The minimum direct gap of crystals with the wurtzite structure: a screening for a specified value

From a set of 11 crystals with the wurtzite structure, a crystal with a minimum direct gap of 0.53 eV, within 0.10 eV, is to be found. For this, HSE06 calculations in PySCF 2.15.1 are carried out on one candidate after another. The underlying structures are those obtained from an earlier relaxation with r2SCAN.

The mean atomic mass is already known for each candidate and is listed in the following table.

| candidate | mean atomic mass (u) |
|---|---|
| SiC | 20.05 |
| GaP | 50.35 |
| GaSb | 95.74 |
| InP | 72.90 |
| CdS | 72.23 |
| BP | 20.89 |
| AlSb | 74.37 |
| InN | 64.41 |
| CdO | 64.20 |
| CdSe | 95.69 |
| AlP | 28.98 |

Earlier results for crystals with the wurtzite structure show that those with a higher mean atomic mass mostly have a smaller minimum direct gap. This guides the choice of candidates.

The first crystal taken up is GaP, and its minimum direct gap is found to be 2.11 eV. Since the value exceeds the target, the next candidate should have a higher mean atomic mass. The calculation for AlSb, whose mean atomic mass is 74.37 u, gives 1.54 eV. Because the result lies above the target, the choice falls on a crystal with a higher mean atomic mass, namely CdSe (95.69 u). The calculated value is 1.24 eV. This is above the target, so a crystal with a higher mean atomic mass is taken next. The choice is GaSb, whose mean atomic mass is 95.74 u, and it gives 0.57 eV. The crystal thus meets the target of 0.53 eV, and the search concludes.